This section asks one question. What biaxial strain in the (100) plane gives Mg3AsP (Cmme) a mean nearest-neighbour distance of 2.598 Å, within 0.003 Å? Runs with PBEsol in SIESTA 5.4.2 settle it. The available settings are -3, -2, -1 and 0 %. No others can be used.

The first run, at 0 %, gives 2.623 Å. The value so far is too high. It is known that stretching a crystal usually moves its atoms apart. The next run therefore used -2 % and gave 2.603 Å. The direction was right, the step too short. A run at -3 % goes further and gives 2.590 Å. The search ends without a match. The settings -3 % and -2 % are neighbours, and the target of 2.598 Å lies between their results. Neither result is within the tolerance. The closest is -2 %, with 2.603 Å. A straight line between the two results reaches the target at about -2.4 %.